## Biaxial strain in the (001) plane as a control on the density of Ba2SnPbO6 (P4/mmm)

Using PET-MAD-S 1.6 in UPET 0.3.1, the biaxial strain in the (001) plane is varied until the density of Ba2SnPbO6 (P4/mmm) lies within 0.010 g/cm³ of 7.803 g/cm³. Only the settings -2.25, -1.5, -0.75 and 0 % were available for the runs.

At 0 %, the first run yields 7.715 g/cm³. So far the result is too low, and because stretching a crystal usually lowers its density, the search moves to -0.75 %. There the calculation gives 7.802 g/cm³. Here the target of 7.803 g/cm³ is met within the tolerance, after two runs in total.